This entry records a search for the pressure at which ZrHf2TiO8 (R3m) has a mean nearest-neighbour distance of 2.1127 Å, to within 0.0010 Å. All runs use PET-OMAD-S in UPET. No settings other than 0, 2, 4, 6 and 8 GPa could be computed in this series.

A first calculation was made at 6 GPa. It gave 2.1073 Å. It is known that pressure usually brings the atoms closer together. As the present value is too low, the search moved to 2 GPa, which gave 2.1171 Å.

The last two results, joined by a straight line, indicate roughly 3.8 GPa. At 4 GPa, the closest setting, the result was 2.1121 Å. This result falls within the accepted tolerance around the target of 2.1127 Å. No further setting was tested.

A complete record of the runs, arranged in the order in which they were performed, is given below.

| pressure (GPa) | mean nearest-neighbour distance (Å) |
|---|---|
| 6 | 2.1073 |
| 2 | 2.1171 |
| 4 | 2.1121 |